## Biaxial strain in the (001) plane and the volume per atom of TaO2 (rutile)

Goal: find the biaxial strain in the (001) plane at which the volume per atom of TaO2 (rutile) reaches 11.712 Å³, within 0.010 Å³. Calculations with PET-MAD-S 1.6 in UPET are used to answer this. Of all possible settings, only -0.5, 0, +0.5 and +1 % can be used in a run.

The search starts at 0 %, which gives 11.672 Å³. Current result is too low, and stretching a crystal usually gives it more volume. That points to +1 %, which comes out at 11.814 Å³. The target should fall at about +0.28 %, going by a straight line through the last two runs. +0.5 % is the nearest available choice and gives 11.739 Å³. Closing this search with no hit. Best result is 11.739 Å³ from +0.5 %. The target, 11.712 Å³, falls between the results for the adjacent settings 0 % and +0.5 %, and a straight line between them would reach it near +0.30 %.